The aim was to identify which of 13 crystals of space group Cm that contain arsenic had a shear modulus of 25.36 GPa within 0.70 GPa. Candidates were calculated one after the other with PBEsol in GPAW 26.7.0. The following table lists the candidates together with their formation energy, taken from earlier calculations.

| candidate | formation energy (eV/atom) |
|---|---|
| Al2InAsP2 | −0.4184 |
| AlGa3SbAs3 | −0.2753 |
| GaIn3Sb2As2 | −0.1458 |
| Al6Sb3As2P | −0.2519 |
| In3SbAsP | −0.1507 |
| Al4AsP3 | −0.5369 |
| Zn3Al3AsP2S3 | −0.6813 |
| Al6Sb3AsP2 | −0.2618 |
| Mg6BiAs3 | −0.4902 |
| Al6As5P | −0.4539 |
| Zn3Al3As2PS3 | −0.6525 |
| Al2GaAs3 | −0.3891 |
| HfMoAs4 | −0.5226 |

For crystals of space group Cm that contain arsenic, earlier results indicated that the shear modulus was mostly lower when the formation energy was higher. The choice of candidates followed this trend. The calculation for Zn3Al3AsP2S3, the first candidate, yielded 39.13 GPa. As the result was too high, HfMoAs4 followed, with a higher formation energy of −0.5226 eV/atom. It gave 86.57 GPa. The calculation for HfMoAs4 departed from the rule of thumb and moved the result away from the target, showing that more than the formation energy mattered. We continued the search. Since the value exceeded the target, the next candidate was chosen with a higher formation energy. The calculation for In3SbAsP (−0.1507 eV/atom) yielded 26.17 GPa. Since the value exceeded the target, the next candidate was chosen with a higher formation energy. The calculation for GaIn3Sb2As2 (−0.1458 eV/atom) yielded 25.22 GPa. After four runs, GaIn3Sb2As2 was found to meet the target, with 25.22 GPa.